For ReMo3S8 (Pmm2), we are looking for the biaxial strain in the (010) plane that gives a mean nearest-neighbour distance of 2.408 Å within 0.001 Å. Each run is a rev-vdW-DF2 calculation in VASP 6.6.1. The available settings are -1.6, -0.8, 0, +0.8 and +1.6 %, and nothing in between can be run.

Starting from -1.6 %, we get 2.396 Å. Our current value is too low, and stretching a crystal usually moves its atoms apart. That tells us which side to search, so the next setting was -0.8 %, giving 2.399 Å. A linear estimate from the last two runs points to about +1.60 %. The nearest available setting is +1.6 %, and it gives 2.409 Å. This meets the target of 2.408 Å within the tolerance, and the search is finished.